# Matching a wanted density of states near the Fermi level within crystals that contain chromium

Among 12 crystals that contain chromium, we look for one with a density of states near the Fermi level of 0.357 states/eV per atom, within 0.020 states/eV per atom. Each candidate is calculated in turn with revTPSS in VASP 6.6.1. Before these calculations, the crystal structures had been relaxed with PBEsol.

Below, the mean atomic mass is listed for each candidate. These values are already known.

| candidate | structure | mean atomic mass (u) |
|---|---|---|
| ZrHfCr2W2 | Imm2 | 123.6 |
| ZrCrCN | P4/mmm | 42.3 |
| Cr3PtTe3Se | P3m1 | 101.6 |
| Cr2Cu2AsP | P4mm | 56.2 |
| Li2CrO2 | P-3m1 | 19.6 |
| Cr4AlSnC2 | P-6m2 | 47.2 |
| CrB4 | Immm | 19.0 |
| HfCrC2 | P4/mmm | 63.6 |
| Cr3Fe3Sn2 | P-6m2 | 70.1 |
| NbCrN2 | P4/mmm | 43.2 |
| CrMoN2 | P-3m1 | 44.0 |
| NbCrCN | R3m | 42.7 |

The choice of candidate follows a pattern seen earlier for crystals that contain chromium. Where the mean atomic mass is higher, the density of states near the Fermi level is mostly higher as well.

1. First comes Cr4AlSnC2, whose density of states near the Fermi level is 0.881 states/eV per atom.
2. The last value is too high. A lower mean atomic mass points to CrB4, at 19.0 u, which gives 0.097 states/eV per atom.
3. The last two results, joined by a straight line, reach the target at a mean atomic mass of about 28.4 u. Next comes Li2CrO2, the closest left at 19.6 u, which gives 0.271 states/eV per atom.
4. This is too low, so a crystal with a higher mean atomic mass is next: ZrCrCN, with 42.3 u. It gives 0.351 states/eV per atom.

This result lies within the tolerance, which identifies the crystal being searched for.